Which of the crystals of space group P3m1 has the volume per atom we want

Which of these 11 crystals of space group P3m1 has a volume per atom of 10.585 Å³, within 0.500 Å³? We find out by running PET-OMat-S in UPET 0.3.1 on one candidate at a time.

We already know the mean atomic mass of every candidate, so we list it here:

| candidate | mean atomic mass (u) |
|---|---|
| HfMoSi2C4 | 47.33 |
| Cr3Al2WC2 | 52.23 |
| Ti2NbVCr2N6 | 35.63 |
| NiPtGe3 | 94.33 |
| Ti4WCN4 | 44.33 |
| NbMoSiC | 57.24 |
| CaZn2BiAs | 90.95 |
| Al3NiAg | 49.50 |
| Ti2NbMo3N6 | 46.71 |
| Ta3GeSn2 | 142.15 |
| HfTiTaN3 | 74.89 |

If we look at earlier results for crystals of space group P3m1, a higher mean atomic mass mostly comes with a larger volume per atom. We choose the next candidate with that in mind. The first candidate is CaZn2BiAs, which gives 24.814 Å³. Since we're above the target, we try Ti2NbVCr2N6, with its lower mean atomic mass of 35.63 u. It gives 9.432 Å³. A straight line through the last two results puts the target at a mean atomic mass of about 39.78 u. Of the crystals left, Ti4WCN4 comes nearest, at 44.33 u, and gives 10.086 Å³. This crystal meets 10.585 Å³, and we need to look no further.